## Screening films that contain antimony for a given ionisation energy

The task is to find an ionisation energy of 5.32 eV, within 0.09 eV, among 11 films that contain antimony. Candidates are calculated one at a time using PBE in Quantum ESPRESSO. Known values of the mean nearest-neighbour distance, from earlier calculations, are as follows:

```
candidate           crystal structure                    film  mean nearest-neighbour distance (Å)
In2B2SbP3(11-20)                    –  7 Å, Sb at the surface                                2.158
InSb(110)                 zinc blende                   4.7 Å                                2.825
GaAgSbCl(11-20)                   R3m                   6.5 Å                                2.518
AlGa3Sb2As2(11-20)               P3m1                   6.3 Å                                2.521
PbSbBrO2(100)                    I4mm                   3.9 Å                                2.323
GaInSbAs(11-20)                   R3m                   4.4 Å                                2.562
SrCaCu2Sb2(11-20)               P-3m1                   9.0 Å                                2.788
Al2SbP(11-20)                     R3m                   4.1 Å                                2.397
Sr4Sb2O(100)                   I4/mmm                  10.0 Å                                2.858
MgSb2O6(100)                 P4_2/mnm                   9.5 Å                                1.989
In2SbAs(110)                        –  9 Å, As at the surface                                2.744
```

Candidates are chosen using a trend seen in earlier results for films that contain antimony. Those with a larger mean nearest-neighbour distance mostly show a lower ionisation energy. The calculation for Al2SbP(11-20), the first candidate, yields an ionisation energy of 5.54 eV. The result exceeds the target. We move to a larger mean nearest-neighbour distance and take GaAgSbCl(11-20) (2.518 Å), which yields 5.30 eV. With this, the crystal that was looked for is found.